The aim is to find the biaxial strain in the (001) plane that brings the mean nearest-neighbour distance of Fe2Pd3Pt3 (P4mm) to 2.672 Å, within 0.001 Å. This is done by a sequence of calculations with EAM in LAMMPS. The settings open to calculation are restricted to 0, +0.8, +1.6 and +2.4 %.

The starting point is 0 %, for which 2.679 Å is found.

The first run was made at the outermost setting available, and the value it gave lies above the target. Only settings on one side therefore remain, and the next run is made at +1.6 %, which gives 2.672 Å. Since this falls within the tolerance, the search is complete, two runs having been made.